Picking out a crystal with the right defect formation energy from point defects in crystals that contain selenium

Here we search among 11 point defects in crystals that contain selenium for a defect formation energy of 2.59 eV. A result within 0.09 eV counts as a match. We calculate the candidates one after another with PET-OMAD-S in UPET.

Here are the candidates together with their maximum shifts of a host atom, taken from earlier calculations.

```
candidate    crystal structure                                                      defect  max. shift of a host atom (Å)
Pb4Te2SeS                 C2/m                          S-on-Se antisite, cell of 32 atoms                           0.07
ZrSnSe2S2                  P-4                  Sn vacancy (next to 4 S), cell of 23 atoms                           1.20
Zn2Cd4SeS5                  Cm                            H interstitial, cell of 25 atoms                           0.69
Ga2Cu2Se3S                  C2                                 S vacancy, cell of 31 atoms                           0.70
GeSb2Te2Se2                  –   Ge-on-Se antisite (next to 3 Sb), sheet, cell of 28 atoms                           0.24
Ti5Se4                    I4/m                            C interstitial, cell of 28 atoms                           0.88
MgPb2Se2S                P-3m1                         Pb-on-Mg antisite, cell of 24 atoms                           0.17
ZnCd3SeS3                 P3m1                   S vacancy (site 2 of 3), cell of 31 atoms                           0.69
AgSnSe2                   R-3m                                Sn vacancy, cell of 27 atoms                           0.19
CdHgSeS                    R3m                          Hg-on-S antisite, cell of 28 atoms                           0.39
Mg2Zn2SeS3                P3m1  Se-on-S antisite (next to 3 Mg and 1 Zn), cell of 32 atoms                           0.09
```

When we choose among the candidates, a pattern from earlier results helps. In point defects in crystals that contain selenium, those with a larger maximum shift of a host atom mostly also have a higher defect formation energy.

We begin the search with the Pb-on-Mg antisite in MgPb2Se2S. The result is 1.71 eV.

Since the value is too low, a crystal with a larger maximum shift of a host atom is chosen next. This is the Hg-on-S antisite in CdHgSeS, with 0.39 Å, and it gives 2.58 eV.

We can stop here: this crystal meets the target of 2.59 eV.